Sought: the pressure at which Al2AsP (R3m) has a lattice parameter a of 3.894 Å, within 0.004 Å. Calculated with PET-OMAD-S in UPET. The available settings are limited to 0, 1.5, 3 and 6 GPa.

The search starts at 6 GPa, with a result of 3.852 Å. The current value is too low. It is known that pressure usually shortens the lattice parameters. The next setting is therefore 3 GPa, giving 3.893 Å. This meets the target within the tolerance. The search ends after two runs.